Search among crystals that contain titanium for a given maximum zone-centre phonon frequency without LO shift

Which of the 10 crystals that contain titanium has a maximum zone-centre phonon frequency without LO shift of 817.3 cm⁻¹, within 5.0 cm⁻¹, is found by calculating candidates in turn with r2SCAN in GPAW. The mean atomic mass is already known for each candidate and is listed below.

```
candidate   structure  mean atomic mass (u)
TiCo2Sn       Heusler                 71.11
TiNbRu2       Heusler                 85.73
Ti3Al        P6_3/mmc                 42.65
NaTiAs         P4/nmm                 48.59
TiFe2Sn       Heusler                 69.57
TiSiC2           P3m1                 24.99
TiSi           P4/nmm                 37.98
TiAl3      Cu3Au type                 32.20
TiGa           P4/mmm                 58.80
Ti3Cu      Cu3Au type                 51.79
```

Within crystals that contain titanium, earlier results show that candidates with a higher mean atomic mass mostly have a lower maximum zone-centre phonon frequency without LO shift. The next candidate is chosen accordingly.

For TiAl3, the first candidate, the calculated maximum zone-centre phonon frequency without LO shift is 362.0 cm⁻¹. Since the value is below the target, we move to a lower mean atomic mass and take TiSiC2, whose mean atomic mass is 24.99 u. The result is 820.1 cm⁻¹. The tolerance is met, and the search ends with this crystal.